The task is to find the biaxial strain in the (001) plane at which Si (diamond) has a lattice thermal conductivity at 300 K of 147.4 W/(m K), within 0.2 W/(m K). Calculations with PET-OMat-S in UPET 0.3.1 provide the answer. For this task, you pick your runs from -1, -0.5, 0, +0.5 and +1 % and from nothing else.

Run one uses −1 % and returns 147.8 W/(m K). The first value is too high, and the setting behind it already lies at the edge of the range. The remaining candidates all lie on one side, and 0 % comes next. It yields 146.9 W/(m K). A linear estimate from the last two runs points to about −0.56 %. You take the closest setting, −0.5 %, and get 147.4 W/(m K). That meets the target within the tolerance. The search ends here, after three runs.